**Finding the biaxial strain in the (10-10) plane at which LiAg2H6 (P321) reaches a chosen density**

The aim here is to find the biaxial strain in the (10-10) plane at which the density of LiAg2H6 (P321) reaches 4.645 g/cm³, within 0.020 g/cm³. This is done with calculations using PBEsol in VASP 6.6.1. It should be kept in mind that runs are possible only at -3, -1.5, 0, +1.5 and +3 %.

Starting at 0 %, the calculated value is 4.749 g/cm³. The current result is too high. From physics it is known that stretching a crystal usually lowers its density. Following this, the next run used +3 % and gave 4.561 g/cm³. A straight line through the last two runs reaches the target at about +1.7 %. The nearest setting available is +1.5 %, which gives 4.655 g/cm³. With this value inside the tolerance, the search is finished.